**Search over biaxial strain in the (010) plane for the volume per atom of Hf2SiSnO8 (P-1)**

Target for Hf2SiSnO8 (P-1): volume per atom of 11.147 Å³, tolerance 0.010 Å³. The setting varied is biaxial strain in the (010) plane. Calculations use PET-OMat-S+D3(BJ) in UPET 0.3.1. Only -1, -0.5, 0, +0.5 and +1 % are open for calculation.

The starting run, at 0 %, yields 11.214 Å³. As stretching a crystal usually gives it more volume, a value that is too high calls for a step toward −1 %. That run gives 11.078 Å³. Straight-line estimate: −0.49 %. Next run at −0.5 %, the nearest available, returns 11.146 Å³. That meets the target of 11.147 Å³ within tolerance. Search closed after three runs.

All runs described above are listed below in the order they were made.

| strain (%) | volume per atom (Å³) |
|---|---|
| 0 | 11.214 |
| −1 | 11.078 |
| −0.5 | 11.146 |